Among 12 crystals of four elements, I looked for one with a transverse speed of sound of 2.377 km/s, within 0.090 km/s, calculating one at a time with SevenNet-l3i5 in SevenNet 0.13.0. From calculations done before, the mean nearest-neighbour distance of each candidate is as follows:

| candidate | structure | mean nearest-neighbour distance (Å) |
|---|---|---|
| Al2RuBiO6 | R3 | 1.9524 |
| Al4CoNi2Ir | Pmmm | 2.5137 |
| HfNiIrSi2 | Cccm | 2.4170 |
| Y2Sc2InN5 | R3m | 2.3485 |
| Pb3TeSeS | P3m1 | 3.0974 |
| Ca2ZrHfO6 | P4/mmm | 2.2297 |
| CoNiPtRu3 | P4mm | 2.5748 |
| SrNb2PbO6 | P4/mmm | 2.2071 |
| Ti2Ta3NbN6 | P-6m2 | 2.1838 |
| TaNb3Sb2As2 | Pmm2 | 2.7020 |
| AlCdBiTe | R3m | 2.7750 |
| Hf4Cr2C3N3 | Pm | 2.1041 |

Earlier results for crystals of four elements show that those with a larger mean nearest-neighbour distance mostly have a lower transverse speed of sound, so I used that to guide the choice.

First up was Al4CoNi2Ir, with a result of 2.681 km/s. The value was above the target. Going to a larger mean nearest-neighbour distance meant CoNiPtRu3, at 2.5748 Å, which gave 2.381 km/s. That puts it within the tolerance, so I stopped the search with this crystal.